# Candidates from crystals that contain tellurium with a target density

One candidate at a time, the density of 11 crystals that contain tellurium is calculated with LDA in VASP 6.6.1 until one comes to 6.561 g/cm³, within 0.100 g/cm³.

The table below lists the mean atomic mass already known for each candidate.

| candidate | mean atomic mass (u) |
|---|---|
| NiTe2 (CdI2 type) | 104.6 |
| HgTe (P3_121) | 164.1 |
| BiTe (CsCl type) | 168.3 |
| LiTeO3 (cubic perovskite) | 36.5 |
| GeSb2Te4 (R-3m) | 118.1 |
| TiTe (rock salt) | 87.7 |
| BiTeI (P3m1) | 154.5 |
| CdTe (P6_3/mmc) | 120.0 |
| RbTeO3 (cubic perovskite) | 52.2 |
| CdTe (I-4m2) | 120.0 |
| CdTe (rock salt) | 120.0 |

The choice follows a trend seen in earlier results for crystals that contain tellurium: where the mean atomic mass is higher, the density is mostly higher.

Run 1 is NiTe2. Its density is 8.176 g/cm³. The result exceeds the target. Next is a crystal with a lower mean atomic mass, RbTeO3 (52.2 u), which gives 6.385 g/cm³. The result falls short of the target. Next is a crystal with a higher mean atomic mass, TiTe (87.7 u), which gives 6.937 g/cm³. The search ended without a match. The wanted crystal should have a mean atomic mass between 52.2 u and 87.7 u. None of the untried candidates lies in this interval. Closest: RbTeO3, with 6.385 g/cm³.